For WMoN2 (P3m1), a mean nearest-neighbour distance of 2.142 Å is wanted, within 0.001 Å. The shear strain between [1-100] and [11-20] that gives it is found from PBEsol calculations in VASP. No settings other than 0, +1.5, +3 and +4.5 % can be used for the runs.

At 0 %, a first value of 2.149 Å is obtained. Too high a value was returned by the first run. That run had been made at an extreme setting. For this reason the remaining candidates all lie on one side, and +1.5 % is taken next. The result is 2.145 Å. A straight line through the last two results points to about +2.6 %. The closest available setting, +3 %, gives 2.141 Å. The result is close enough to 2.142 Å, and the search is complete.